The target is a band gap of 6.17 eV for KF (rock salt), with a tolerance of 0.03 eV. We vary the isotropic strain and compute each setting with PBE in the unnamed code. We restrict the calculations to the settings -3, -2.5, -2, -1.5, -1, -0.5, 0, +0.5, +1, +1.5, +2, +2.5 and +3 %, since the setup admits no others.

We begin with a run at 0 %. It gives 5.96 eV.
The result falls short of the target. We test +3 % to learn which way the value moves and get 5.54 eV.
Drawing a straight line through the last two results, we expect the target at about −1.50 %. The run at −1.5 %, the nearest setting, yields 6.19 eV.
With this result inside the tolerance around the target of 6.17 eV, the search concludes after three runs.